**Screening of crystals that contain zinc for a chosen value of the volume per atom**

I ask which of 11 crystals that contain zinc has a volume per atom of 31.48 Å³, within 0.50 Å³, and calculate the volume per atom one candidate at a time with PET-OMAD-S+D3(BJ) in UPET.

Each candidate's mean atomic mass is known in advance, as listed in the following table.

| candidate | mean atomic mass (u) |
|---|---|
| ZnO (wurtzite) | 41 |
| ZnGeP2 (I-42d) | 50 |
| ZnCdF4 (Cmmm) | 42 |
| ZnSe (zinc blende) | 72 |
| Ta2ZnO6 (C2) | 58 |
| ZnCd2Se3 (I-4m2) | 88 |
| ZnIn2SnSb4 (I-42m) | 113 |
| Zn2SiGeP4 (I-4) | 44 |
| ZnSnAs2 (I-42d) | 83 |
| Mg2ZnO3 (P-3m1) | 27 |
| Zn7Se2S5 (I-4m2) | 55 |

I guide the selection by a trend seen in earlier results for crystals that contain zinc: a higher mean atomic mass mostly comes with a larger volume per atom.

ZnSe is calculated first and gives 21.66 Å³.

Too low. A crystal with a higher mean atomic mass comes next, namely ZnIn2SnSb4 at 113 u, which gives 31.55 Å³.

This crystal matches the target of 31.48 Å³ within the tolerance, so it is the one I was looking for. The search took two runs.